# Target band gap of BaO (rock salt): scan over pressure

The aim was to find the pressure at which the band gap of BaO (rock salt) reached 1.73 eV, within 0.02 eV. This was answered with PBEsol calculations in the unnamed code. Runs were possible only at the following settings: -2, -1, 0, 0.9, 2.1, 4.5, 9, 15, 22.5 and 30 GPa.

At 9 GPa, the first run gave 1.43 eV. The value was too low. With only one run, the direction was unknown, so a second run followed at 30 GPa, giving 0.64 eV. A linear estimate from the last two runs put the target at about 1.03 GPa. The run was made at 0.9 GPa, the nearest available, and gave 1.79 eV. A straight line through the last two runs reached the target at about 2.42 GPa. The nearest setting available, 2.1 GPa, gave 1.74 eV. The value lay within the tolerance, which ended the search.